The aim was to find the biaxial strain in the (001) plane at which the band gap of YScGaN3 (Cm) reached 0.629 eV, within 0.009 eV. Calculations with PBEsol in Quantum ESPRESSO were used. Runs were possible only at -3, -2, -1 and 0 %.

At 0 %, the first run gave 0.689 eV. Since the opening run sat at the edge of the available settings and came out too high, only one direction was left to search. −1 % followed and returned 0.687 eV. The last step went the right way but not far enough, so the next run was at −2 %. It gave 0.624 eV. The tolerance was met at this point, and the search for 0.629 eV was complete.

All runs described above are listed below in the order in which they were made.

```
strain (%),band gap (eV)
0,0.689
-1,0.687
-2,0.624
```